The task is to find the pressure that brings the minimum direct gap of CdCu2SiSe2S2 (Fmm2) to 0.78 eV, within 0.01 eV. Calculations with PBEsol in the unnamed code answer it. We restrict the search to 0, 0.5, 1 and 2 GPa, since the setup allows runs at these settings only.

At 2 GPa, the first calculation yields 0.83 eV.

At the outermost setting the first run gives a value that is too high. The remaining candidates all lie on one side, and the next run, with 1 GPa, gives 0.78 eV.

This is within the tolerance, so the search ends.